Finding the pressure that gives MgZn3Cd2O6 (Cm) a desired volume per atom

To find out which pressure gives MgZn3Cd2O6 (Cm) a volume per atom of 12.5 Å³, within 0.1 Å³, we carry out a series of PET-OMat-S+D3(BJ) calculations in UPET 0.3.1. Calculations are available only at the following settings: 0, 5, 10 and 15 GPa.

The search opens with a run at 0 GPa, which gives 13.5 Å³. With the result too high, we can rely on a simple physical fact: pressure lowers the volume per atom. The setting that this suggests next is 5 GPa, and it gives 12.9 Å³.

The last two runs, joined by a straight line, suggest about 8.3 GPa. We therefore try 10 GPa, the nearest available setting, which gives 12.5 Å³. Since this agrees with 12.5 Å³ within the tolerance, the search is complete after three runs.